The thickness of a film with (11-20) faces at which AlBSbN (R3m) reaches a target surface energy

This section records a search for the thickness of a film with (11-20) faces that brings the surface energy of AlBSbN (R3m) to 0.609 J/m², with a tolerance of 0.010 J/m². All runs use PBEsol in GPAW. Calculations are available only at the following settings: 5.1, 6.8, 8.5 and 10.2 Å.

The first setting tried is 5.1 Å, and the value there is 0.749 J/m². With the first value too high at an end of the available range, all remaining settings lie on one side of it. Next comes 8.5 Å, at which the result is 0.566 J/m². With the target bracketed by 5.1 Å and 8.5 Å, the next setting is 6.8 Å, which lies between them. The value there is 0.610 J/m². This is within the tolerance, and the search ends after three runs.